The share of Ni replaced by Pd is varied until the calculated mean nearest-neighbour distance of ZrNiSn (half-Heusler) comes within 0.005 Å of 2.662 Å. All runs use r2SCAN in the unnamed plane-wave code. No settings other than 0, 25, 50, 75 and 100 % are accessible to calculation.

At 50 %, the first run yields 2.678 Å. This value is too high, and a single run does not show which way to go. A second run is therefore made at 75 %, giving 2.693 Å. Drawing a straight line through the two latest results gives about 23 % for the target. The run is made at 25 %, the nearest available setting, and yields 2.664 Å. This satisfies the tolerance. In total the search comprised three runs.

In order of execution, the runs were as follows.

```
share replaced (%)  mean nearest-neighbour distance (Å)
50                                                2.678
75                                                2.693
25                                                2.664
```